At which biaxial strain in the (001) plane does FeCo3 (Pmm2) have a strain normal to the plane of 1.0 %? A deviation of up to 0.1 % is accepted. The search uses rev-vdW-DF2 calculations run in VASP 6.6.1. Calculations can be performed at -1, -0.5, +0.5 and +1 % and at no other setting.

The search starts at -0.5 %. The result is 0.5 %.
Status: the value is too low. Known relation: a crystal that is stretched in a plane usually gets thinner across it. Next setting: -1 %. Result: 1.0 %.
The condition is fulfilled. No further runs are needed.